The question here is which of 12 crystals of the CsCl type has a density of 4.0 g/cm³, within 0.4 g/cm³. We calculate the density for one candidate at a time with PBEsol in the unnamed code.

For each candidate the mean atomic mass is already available:

| candidate | mean atomic mass (u) |
|---|---|
| CsCl | 84.18 |
| MgMo | 60.13 |
| VW | 117.39 |
| ZrOs | 140.73 |
| NbMo | 94.43 |
| AgRu | 104.47 |
| CaLi | 23.51 |
| LuHg | 187.78 |
| ErMg | 95.78 |
| ScCd | 78.68 |
| CoRu | 80.00 |
| TiAl | 37.42 |

Earlier results for crystals of the CsCl type show that those with a higher mean atomic mass mostly have a higher density. We use that to pick the next candidate.

Our first calculation is for AgRu. The result is 11.6 g/cm³. That is too high. The next candidate, CaLi, has a lower mean atomic mass (23.51 u) and gives 1.3 g/cm³. From the last two results, a straight line suggests a mean atomic mass of about 44.73 u. Among the remaining crystals, TiAl with 37.42 u is closest. It gives 4.0 g/cm³. This crystal meets the target of 4.0 g/cm³ within the tolerance, and the search ends.